### Selection from crystals that contain sulfur on the basis of maximum zone-centre phonon frequency without LO shift

A crystal with a maximum zone-centre phonon frequency without LO shift of 253.28 cm⁻¹, within 10.00 cm⁻¹, was searched for among 9 crystals that contain sulfur. To this end, the maximum zone-centre phonon frequency without LO shift was computed with MACE 0.3.16, using MACE-MPA-0+D3(BJ), for one candidate at a time. The candidates are listed below together with their known mean atomic mass.

```
candidate    structure  mean atomic mass (u)
In2Cu2TeS3          C2                    73
WS2           P6_3/mmc                    83
ZrHf2Ti2S10         C2                    58
ZrPtS4            P2/m                    69
CuSO3           P2_1/m                    29
Bi4Se3S3          C2/m                   117
Zn3Be2Se2S3        R3m                    47
Hg3SeS2             C2                   124
Al4Se3S           P3m1                    47
```

The choice of the next candidate was based on earlier results for crystals that contain sulfur, according to which a higher mean atomic mass is mostly accompanied by a lower maximum zone-centre phonon frequency without LO shift.

For Al4Se3S, the first candidate, the maximum zone-centre phonon frequency without LO shift was calculated as 433.89 cm⁻¹. A crystal with a higher mean atomic mass was required, since the result was too high. For In2Cu2TeS3, with 73 u, the calculation yielded 300.43 cm⁻¹. Fitting a straight line to the last two results pointed to a mean atomic mass of about 82 u. Next was WS2, with 83 u, the nearest available. Result: 440.42 cm⁻¹. The value for WS2 runs against the assumed trend and lies further from the target, which shows that more than the mean atomic mass is involved. Further candidates were considered. As the value was too high, Bi4Se3S3 was taken next because of its higher mean atomic mass of 117 u. A value of 248.12 cm⁻¹ was obtained. Since this result lies within the tolerance, the search was concluded with this crystal.